For InI (Cmcm), the pressure was varied to bring the change in volume per atom to -10.77 %, within 0.40 %. Each run was a PET-OMAD-S calculation in UPET 0.3.1. Runs were possible only at the settings 1, 2, 3 and 4 GPa, so the calculations were limited to these values.

I started at 4 GPa, which gave -12.92 %.
Since the first run had been at the end of the available settings and its value was too low, the remaining candidates all lay on one side. Running 3 GPa next gave -10.65 %.
As this was close enough to -10.77 %, the search was finished.
From an interpolation between the runs, exactly -10.77 % would be reached at about 3.05 GPa.